Our task is to locate the share of Sb replaced by As that brings the density of Al5InSb6 (Pm) to 4.07 g/cm³, within 0.02 g/cm³, by means of r2SCAN calculations in VASP 6.6.1. Only the settings 0, 16.7, 66.7, 83.3 and 100 % may be used for runs. Intermediate values are not accessible.

The first run, at 16.7 %, gives 4.41 g/cm³. The value exceeds the target, but one run does not tell us which way to proceed. We therefore try 83.3 %, which gives 4.17 g/cm³. We have moved the right way but have not yet gone far enough. A run at 100 % gives 4.08 g/cm³. The result therefore meets the target within the tolerance. In total, three runs were needed.